The task is set for ZnCd2HgS4 (Pm). At which biaxial strain in the (001) plane does its in-plane stress come to 1.84 GPa, within 0.40 GPa? Calculations with Stillinger-Weber in LAMMPS 22 Jul 2025 are used to answer this. Available settings: -3, -1.5, +1.5 and +3 %. No other settings can be run.

The search is started at −1.5 %. The result is −1.88 GPa. +3 % is chosen next. The reason is that the current value is too low and more stretching needs more tensile stress. The run at +3 % gives 3.50 GPa. The target is placed at about +1.6 % by a straight line through the last two runs. The run at +1.5 %, the nearest setting, gives 1.79 GPa. The tolerance is met, so no further runs are needed.